Which of 9 crystals of space group R-3m has a maximum atomic spin moment of 1.76 μB, within 0.05 μB? We calculate the maximum atomic spin moment one candidate at a time with r2SCAN in GPAW 26.7.0.

For each candidate, the table gives the volume per atom known from earlier calculations.

| candidate | volume per atom (Å³) |
|---|---|
| Li4NiRu3O8 | 9.2 |
| TiCo4W | 12.4 |
| TiAl3Co3W | 13.5 |
| Cs4CdNi3F12 | 16.7 |
| NaCrS2 | 17.9 |
| HfCrC2 | 10.7 |
| NaCrSe2 | 20.7 |
| TiAl3Co3Mo | 13.5 |
| KCrS2 | 20.4 |

For crystals of space group R-3m, earlier results link a larger volume per atom mostly to a larger maximum atomic spin moment. We pick candidates with this in mind. TiAl3Co3W comes first. Its maximum atomic spin moment is 1.66 μB. Too low, so we turn to a larger volume per atom and pick Cs4CdNi3F12 (16.7 Å³). The result is 1.77 μB. With this the target 1.76 μB is reached, and this crystal is our answer. The search uses two runs.